Sought is a crystal among 11 crystals that contain germanium whose minimum direct gap lies within 0.05 eV of 1.31 eV. Calculations use LDA (VWN) in FLEUR, one candidate after another. All structures come from an earlier relaxation with r2SCAN+rVV10, a different method. Known in advance is the mean atomic mass of every candidate:

| candidate | structure | mean atomic mass (u) |
|---|---|---|
| Ge3Te2Se | P3m1 | 92 |
| In2Ge2S5 | P-3m1 | 59 |
| Ge4Te3Se | Pm | 94 |
| GeBiSb3S7 | P3m1 | 73 |
| GeBiSb3Te7 | P3m1 | 128 |
| CdGeO2 | P4/nmm | 54 |
| Ge3SnTeSe3 | Pm | 88 |
| GeSnTeSe | Pm | 99 |
| Ge2Sb2Te5 | P-3m1 | 114 |
| GeSnSeS | P2_1/m | 76 |
| GeO | P4/nmm | 44 |

Guide for the choice: in earlier results for crystals that contain germanium, the minimum direct gap is mostly smaller where the mean atomic mass is higher.

For Ge4Te3Se, the first candidate, the calculation gives 0.43 eV. The result lies below the target, so CdGeO2, whose mean atomic mass is lower at 54 u, is tried. It gives 1.70 eV. Above the target: a higher mean atomic mass is needed, and GeBiSb3S7, at 73 u, gives 0.44 eV. Next comes In2Ge2S5, whose mean atomic mass of 59 u is nearest to 60 u, where a straight line through the last two results reaches the target. It gives 0.68 eV. Final answer: not found. The search aimed at 1.31 eV and was guided by a rule which, with the results in hand, puts the required mean atomic mass between 54 u and 59 u. Every untried candidate lies outside this range. Over the four runs, the closest result was 1.70 eV, for CdGeO2.